Progress report: share of Zn replaced by Cd and the band gap of Mg3Zn5S8 (Pm)

My target is a band gap of 3.066 eV for Mg3Zn5S8 (Pm), with a tolerance of 0.040 eV. I vary the share of Zn replaced by Cd and calculate each setting with HSE06 in VASP. All structures were relaxed beforehand with LDA, and I kept them fixed for the calculations reported here. I have set up calculations at 0, 20, 60, 80 and 100 % only. Settings between these values are not possible.

At 60 % I get 3.184 eV. The result lies above the target. To find out which way to go, I added a run at 100 %, with a result of 2.963 eV.

On a linear estimate through the last two runs, the target lies at about 81 %. I used 80 %, the nearest available, and obtained 3.054 eV. With that, the target of 3.066 eV is met within the tolerance, after three runs in total.

The table below lists all the runs I have described so far, in the order I made them.

```
share replaced (%),band gap (eV)
60,3.184
100,2.963
80,3.054
```